We look for a Young's modulus of 42.46 GPa, within 9.00 GPa, among 15 crystals that contain silicon. One crystal is calculated at a time. The method is SevenNet-l3i5+D3(BJ), and the program is SevenNet 0.13.0.

For reference, the table gives the volume per atom of all candidates. The numbers are from earlier calculations.

| candidate | structure | volume per atom (Å³) |
|---|---|---|
| SiO2 | P3_221 | 12.6 |
| SnSiO3 | Cm | 12.7 |
| Co4SiGe3 | R3 | 11.7 |
| Ga2SiO5 | Pnnm | 11.9 |
| ZrNb2Si3O12 | P1 | 16.2 |
| Hf2SiSnO8 | I-4m2 | 12.0 |
| Mg3ZnSi2Sn2O12 | P1 | 11.3 |
| SiGe2SnO8 | Immm | 9.8 |
| Hf2SiSnO8 | Pc | 11.2 |
| SiGeSn2O8 | I-4 | 10.3 |
| HfZn4SiO8 | I-4 | 12.7 |
| TiSiO4 | P2 | 15.3 |
| SiSnS4 | P-4m2 | 23.1 |
| SnSiO4 | C2 | 17.4 |
| Sr3TaAl3Si2O14 | P321 | 12.9 |

Among crystals that contain silicon, a larger volume per atom usually goes with a lower Young's modulus. The search uses this to pick the next candidate.

1. Candidate one is SiO2. Its calculated Young's modulus is 91.22 GPa.
2. The value is too high. The next crystal, TiSiO4, has a larger volume per atom of 15.3 Å³. The result is 37.44 GPa.

This matches the target of 42.46 GPa within the tolerance. The search ends with this crystal.